**Search among films with (11-20) faces that contain sulfur for a specified ionisation energy**

Question: which of 14 films with (11-20) faces that contain sulfur has an ionisation energy of 5.4 eV, within 0.1 eV? The ionisation energy is calculated for one candidate at a time with r2SCAN in VASP. Relaxation of the crystal structures had been carried out with PBE beforehand.

Known values of the band gap, from earlier calculations, are as follows.

<table>
<tr><th>candidate</th><th>crystal structure</th><th>film</th><th>band gap (eV)</th></tr>
<tr><td>Cd5Te4S(11-20)</td><td>R3m</td><td>6.9 Å</td><td>1.835</td></tr>
<tr><td>Pb5SeS4(11-20)</td><td>R-3m</td><td>8.6 Å</td><td>1.614</td></tr>
<tr><td>ZnCdSeS(11-20)</td><td>P3m1</td><td>8.2 Å</td><td>2.247</td></tr>
<tr><td>SnPb2SeS2(11-20)</td><td>P3m1</td><td>8.5 Å</td><td>1.266</td></tr>
<tr><td>Cd2SeS(11-20)</td><td>R-3m</td><td>7.9 Å</td><td>0.599</td></tr>
<tr><td>La2Se2S(11-20)</td><td>P-6m2</td><td>9.3 Å</td><td>1.549</td></tr>
<tr><td>Be3Se2S(11-20)</td><td>–</td><td>11 Å, S at the surface</td><td>3.605</td></tr>
<tr><td>CrAuS2(11-20)</td><td>R-3m</td><td>7.1 Å</td><td>0.667</td></tr>
<tr><td>Mg2SeS(11-20)</td><td>R3m</td><td>8.3 Å</td><td>3.501</td></tr>
<tr><td>CrAgS2(11-20)</td><td>R3m</td><td>7.1 Å</td><td>0.499</td></tr>
<tr><td>Cd3SeS2(11-20)</td><td>P3m1</td><td>8.5 Å</td><td>1.947</td></tr>
<tr><td>MgZnSeS(11-20)</td><td>P3m1</td><td>8.1 Å</td><td>3.126</td></tr>
<tr><td>Pb2TeS(11-20)</td><td>R-3m</td><td>8.9 Å</td><td>1.494</td></tr>
<tr><td>ZnCd2SeS2(11-20)</td><td>P3m1</td><td>8.3 Å</td><td>2.104</td></tr>
</table>

For films with (11-20) faces that contain sulfur, earlier results link a larger band gap to a higher ionisation energy in most cases. The choice of candidates follows that trend.

Mg2SeS(11-20) was calculated first and gives 6.5 eV.

Next, Cd3SeS2(11-20), picked for its smaller band gap of 1.947 eV because the last value was too high. It returns 6.2 eV.

That is too high, so a crystal with a smaller band gap is next: CrAuS2(11-20), with a band gap of 0.667 eV. It gives 5.6 eV.

The value is above target. A smaller band gap should help, so CrAgS2(11-20) (band gap 0.499 eV) was run next and gives 5.4 eV.

Target of 5.4 eV met. This crystal is the one the search was after.